For HgSnTeSe (single layer), we look for the biaxial strain in its plane that gives a mean nearest-neighbour distance of 2.772 Å within 0.001 Å, using PBEsol calculations in GPAW 26.7.0. We restrict the calculations to the settings 0, +0.75, +1.5 and +2.25 %, since the setup admits no others.

Starting at 0 %, we find 2.757 Å. The current value is too low. Since stretching a crystal usually moves its atoms apart, the search moves to +0.75 %, which gives 2.763 Å. The direction is right and the step too small. We run next at +1.5 %, which yields 2.769 Å. Since the last step helps but does not reach the target, we move on to +2.25 % and find 2.776 Å. No setting meets the tolerance. The results for +1.5 % and +2.25 %, which are neighbours, bracket the target of 2.772 Å. We report +1.5 %, with 2.769 Å, as the closest, and linear interpolation places the target near +1.82 %.